Among 15 crystals that contain selenium, a crystal with a band gap of 1.443 eV, within 0.050 eV, is sought. Calculations with WC in Elk are carried out for one candidate after another. Relaxation of the crystal structures had been carried out with PBE in advance.

Below, the mean atomic mass, already known for every candidate, is listed.

```
candidate,mean atomic mass (u)
Ni2SeS (P-4m2),57.10
Cd2HgSe3 (P3m1),110.39
CaHgPbSe3 (P-6),114.13
ScInCdSe4 (P222),84.01
Hg2SeS (R-3m),128.05
Mg2ZnCdSe4 (P-42m),67.79
InSe (Pnnm),96.90
Ag2SeBr6 (Fm-3m),86.02
Hg2TeSe (P3m1),151.94
ZnCdSe2 (P3m1),83.93
MgCdSe2 (P3m1),73.66
Cd2Hg2SeS3 (P3m1),100.14
PbSe (rock salt),143.09
Hg2TeSe (R3m),151.94
BaAg2Se2 (I4/mmm),102.20
```

Among crystals that contain selenium, a higher mean atomic mass has mostly been found together with a smaller band gap in earlier results, and the selection was guided accordingly.

1. The first candidate is Hg2TeSe (P3m1), and its band gap comes out as 0.000 eV.
2. A crystal with a lower mean atomic mass is required, as the last value is too low. Mg2ZnCdSe4, whose mean atomic mass is 67.79 u, yields 1.409 eV.

The target 1.443 eV is thereby met, so this crystal was taken as the one looked for.